For Ba4BiSb (I4mm), the aim is a volume per atom of 44.4 Å³, within 0.1 Å³, by adjusting the biaxial strain in the (001) plane. Each run is calculated with PBE in VASP. Calculations are available only at -2.4, -1.6, -0.8 and 0 %.

The first run, at 0 %, gives 45.4 Å³.
The value so far is too high. Since stretching a crystal usually gives it more volume, the next setting is -0.8 %, which gives 44.9 Å³.
A linear estimate from the last two runs puts the target near -1.60 %. The closest setting available is -1.6 %, which gives 44.3 Å³.
With this value inside the tolerance, no further runs are needed.